**Identifying a crystal with the required maximum atomic spin moment among crystals that contain iodine**

Calculations with PBE+D3(BJ) in GPAW are carried out on 11 crystals that contain iodine, one at a time, to find one with a maximum atomic spin moment of 1.8 μB, within 0.1 μB. The table below lists the previously calculated mean nearest-neighbour distance for each of the candidates.

```json
[
  {"candidate": "VSbAs2I2", "structure": "P-6m2", "mean nearest-neighbour distance (Å)": 2.8329},
  {"candidate": "CrI2", "structure": "P2_1", "mean nearest-neighbour distance (Å)": 2.7264},
  {"candidate": "CrI2", "structure": "Cmc2_1", "mean nearest-neighbour distance (Å)": 2.7455},
  {"candidate": "OsI2Br2", "structure": "Cmmm", "mean nearest-neighbour distance (Å)": 2.5503},
  {"candidate": "MnI2", "structure": "P4/mmm", "mean nearest-neighbour distance (Å)": 2.7321},
  {"candidate": "OsI2F2", "structure": "Cmmm", "mean nearest-neighbour distance (Å)": 2.2272},
  {"candidate": "VAlAs2I2", "structure": "Amm2", "mean nearest-neighbour distance (Å)": 2.6796},
  {"candidate": "Ti2IBr2Cl3", "structure": "Pm", "mean nearest-neighbour distance (Å)": 2.4865},
  {"candidate": "Ti2I2BrCl3", "structure": "Pm", "mean nearest-neighbour distance (Å)": 2.5132},
  {"candidate": "VI2", "structure": "CdI2 type", "mean nearest-neighbour distance (Å)": 2.8180},
  {"candidate": "CoI2", "structure": "P4/mmm", "mean nearest-neighbour distance (Å)": 2.5922}
]
```

For crystals that contain iodine, previous results indicate that the maximum atomic spin moment is mostly larger where the mean nearest-neighbour distance is larger. The next candidate is chosen on this basis. OsI2F2 is taken as the first candidate. The calculated maximum atomic spin moment is 1.4 μB. Since the result falls short of the target, the next candidate should have a larger mean nearest-neighbour distance. Ti2IBr2Cl3, at 2.4865 Å, is selected and yields 0.1 μB. Against the expected trend, Ti2IBr2Cl3 lies further from the target than before. The mean nearest-neighbour distance evidently does not determine the result alone, and the search proceeds. Since the result falls short of the target, the next candidate should have a larger mean nearest-neighbour distance. VAlAs2I2, at 2.6796 Å, is selected and yields 2.2 μB. Fitting a straight line to the last two points gives a mean nearest-neighbour distance of roughly 2.6428 Å for the target. Among the candidates left, CoI2, with 2.5922 Å, is closest. Its result is 1.8 μB. This is the crystal that was sought, and the search concludes here.